We want the pressure at which Mg2Ge (antifluorite) has a minimum direct gap of 2.135 eV. A tolerance of 0.020 eV is allowed. The runs use HSE06 in VASP 6.6.1. These calculations start from structures relaxed with r2SCAN. The setting is limited to a fixed set. It can take 0, 1, 2 and 3 GPa, and nothing in between.

The first run is at 0 GPa. It gives 1.824 eV. As the first run was made at an end of the range and fell short, there is just one direction left to explore. Trying 2 GPa gives 2.043 eV. A straight line through the last two runs reaches the target at about 2.8 GPa. The nearest available setting is 3 GPa. It gives 2.139 eV. Close enough. The search stops after three runs.